## Mg3Sb2 (P-3m1): finding the biaxial strain in the (0001) plane that gives the wanted density

I wanted the biaxial strain in the (0001) plane at which Mg3Sb2 (P-3m1) has a density of 4.265 g/cm³, to within 0.020 g/cm³. To find it, I ran PBEsol in VASP. I have -3, -1.5, 0, +1.5 and +3 % to choose from when setting up runs, and nothing in between.

I started at 0 %, which gives 4.071 g/cm³. The result so far is too low. Since stretching a crystal usually lowers its density, I moved to -3 %, which gives 4.252 g/cm³. The target of 4.265 g/cm³ is met within the tolerance, and the search stops.